**Looking through crystals of space group Cm for a suitable minimum direct gap**

The question here is which of 11 crystals of space group Cm has a minimum direct gap of 1.82 eV, within 0.08 eV. The minimum direct gap is calculated one candidate at a time with r2SCAN in the unnamed code. For each candidate, the formation energy has been calculated before, and the values are given in the table below.

```
candidate     formation energy (eV/atom)
Al4As2PN                         -0.6896
Ga5As4P                          -0.4682
YAl3Ga2N6                        -1.1943
Zn4Cd2Te3S3                      -0.6780
WSnO5                            -1.9474
MgAu2SiSe3S                      -0.4925
Cd2Pb3Te3Se2                     -0.4668
Mg2PbTe2Se                       -0.8814
Al5As4P                          -0.6533
Sn4TeSe2S5                       -0.4238
NbVO5                            -2.6517
```

For crystals of space group Cm, previous calculations suggest that a higher formation energy usually goes together with a smaller value of the minimum direct gap. The search made use of this trend.

The first candidate is Zn4Cd2Te3S3, and its minimum direct gap comes out as 1.01 eV. This is too low, so the next candidate has a lower formation energy: YAl3Ga2N6, with -1.1943 eV/atom. It gives 3.15 eV. A straight line through the two latest results points to a formation energy near -0.8734 eV/atom. The remaining candidate closest to this is Mg2PbTe2Se (-0.8814 eV/atom). The calculation yields 1.81 eV. This result is close enough to the target of 1.82 eV, so the search ends with this crystal after three runs.